Calculations with PET-MAD-S 1.6+D3(BJ) in UPET were used to find the biaxial strain in the (0001) plane at which Mo4Se3S5 (P3m1) attains a mean nearest-neighbour distance of 2.461 Å, within 0.001 Å. No settings other than -1, 0, +1 and +2 % can be used in the calculations.

At 0 %, the first calculation yielded 2.445 Å. The result up to this point was too low. This, together with the fact that stretching a crystal usually moves its atoms apart, led to +2 % being calculated next, and 2.461 Å was obtained. The value agrees with the target of 2.461 Å within the tolerance, and the search was therefore stopped after two runs.